At which share of W replaced by Mo does the volume per atom of WO3 (P6/mmm) come to 14.93 Å³, within 0.01 Å³? I tried to answer this with PBEsol calculations in the unnamed plane-wave code. I could only run the calculations at 0, 33.3, 66.7 and 100 %, so the answer has to come from those settings.

I began with 0 %, which gives 14.97 Å³. At the edge of the available range, the first setting gives a value above the target. The search is thus restricted to one side. Setting 66.7 % is tried next and yields 14.91 Å³. By a straight line through the last two points, the target should lie around 44 %. At 33.3 %, the nearest setting, the result is 14.94 Å³. This is within the tolerance, so the search is over.